Reaching a target birefringence in MgZnO2 (R-3m) by varying the biaxial strain in the (0001) plane

Which biaxial strain in the (0001) plane gives MgZnO2 (R-3m) a birefringence of -0.017, within 0.002? We find out by calculation with PBEsol in VASP. Runs are available only at -2.4, -1.2, 0, +1.2 and +2.4 %.

The first run, at -1.2 %, gives -0.005. The value lies above the target. One point does not fix the direction. So we try -2.4 % next, which gives 0.007. A linear estimate from the last two runs points to about 0.0 %. The closest setting we can use is 0 %. The result there is -0.018. The result is close enough to -0.017. The search is complete after three runs.